**A search of crystals that contain yttrium for a given formation energy**

This experiment searches 14 crystals that contain yttrium for a formation energy of -2.06 eV/atom, allowing 0.07 eV/atom either way. Each candidate is calculated separately with PBEsol, using VASP. The mean atomic mass of each candidate is already known and is listed below.

| candidate | structure | mean atomic mass (u) |
|---|---|---|
| LaY2Cu3O6 | C2/m | 50 |
| Y2ScInN4 | R3m | 49 |
| LuYH6O6 | P-6 | 26 |
| Y2TeO6 | R-3 | 45 |
| LuYInNi2 | Amm2 | 99 |
| Sr2YInSe5 | Cmc2_1 | 86 |
| Y2AlSi2Sn | C2/m | 63 |
| GdYTe2 | P-6m2 | 125 |
| YAlN2 | R-3m | 36 |
| Y3ScGa2N6 | Pmmm | 45 |
| YGaN2 | P-6m2 | 47 |
| YRh | CsCl type | 96 |
| YSc3As4 | R-3m | 65 |
| NdYAu2Bi4 | P4mm | 183 |

For crystals that contain yttrium, earlier results suggest that the mean atomic mass and the formation energy mostly rise together. Candidates with a higher mean atomic mass are therefore expected to have a higher formation energy.

Starting with Y3ScGa2N6, the calculated formation energy is -1.16 eV/atom. The result lies above the target, which points to a lower mean atomic mass. The next candidate is LuYH6O6, with 26 u, and it gives -2.03 eV/atom. The result matches the target of -2.06 eV/atom within the tolerance, and this crystal is the one sought. The search ends after two runs.